The task: find the strain along [010] under uniaxial stress that gives In4SbAs2P (Amm2) a uniaxial stress of 0.4 GPa, within 0.1 GPa. We use MACE-MPA-0 in MACE 0.3.16. Only the settings -1.6, -0.8, +0.8 and +1.6 % are available for a run, and the search stays within them.

The first run, at +1.6 %, gives 0.8 GPa.

The current result is too high. Since more stretching needs more tensile stress, the next run moves to +0.8 %, which gives 0.4 GPa. That is close enough to the target of 0.4 GPa, and the search ends here.